A worked search: volume per atom across crystals that contain niobium

Here we search among crystals. There are 9 crystals that contain niobium to choose from. We want a volume per atom of 11.5 Å³ (within 0.6 Å³). Each calculation uses VASP with optB86b-vdW and covers one candidate.

Below is the known mean atomic mass of each candidate.

```
candidate          mean atomic mass (u)
TaNbTe8 (P422)                   129.47
NbSeS (P-3m1)                     67.98
HfNbC2 (P4/mmm)                   73.85
NbTe2 (CdI2 type)                116.04
NbN (WC type)                     53.46
NbTeS (P-6m2)                     84.19
NbP (I4_1md)                      61.94
Nb2C (CdI2 type)                  65.94
NbVC (P3m1)                       51.95
```

Among crystals that contain niobium, a higher mean atomic mass mostly goes with a larger volume per atom. This guides our choice.

We begin with Nb2C. Its calculated volume per atom is 14.1 Å³. Above the target, so the next candidate should have a lower mean atomic mass. NbN, at 53.46 u, gives 11.0 Å³. So this is the crystal that matches the target of 11.5 Å³. The search ends.